### Worked exercise: screening crystals that contain silicon for a given density

We searched among 12 crystals that contain silicon for one with a density of 4.7 g/cm³, within 0.2 g/cm³, calculating the density of one candidate at a time with r2SCAN in the unnamed code.

The table below listed the candidates with their mean atomic mass, which was known before the search began.

| candidate | structure | mean atomic mass (u) |
|---|---|---|
| TiNi4SiO8 | F-43m | 31.34 |
| HfSiGe4Sn2O16 | P1 | 41.27 |
| ZrSiSnC | P3m1 | 62.51 |
| SiSn2Pb | R3m | 118.18 |
| ZrSi4GeO12 | C222 | 26.01 |
| Mo2SiGe | Cmmm | 73.15 |
| BaSi2 | P6/mmm | 64.50 |
| BeCdSi2As4 | I-4 | 59.66 |
| Zr2SiN3 | P-3m1 | 42.09 |
| WMoSi4 | P4/mmm | 65.36 |
| ZrTiSi2O8 | Immm | 26.94 |
| Ni3PtSi4 | Pm | 60.44 |

The choice was guided by earlier results for crystals that contain silicon: among them, a higher mean atomic mass mostly came with a higher density.

The search started with ZrSi4GeO12. Its density was 2.8 g/cm³. The last value fell short of the target, so BeCdSi2As4, with its higher mean atomic mass of 59.66 u, was calculated next, giving 4.6 g/cm³. The result was within the tolerance of the target, which identified this crystal as the one sought.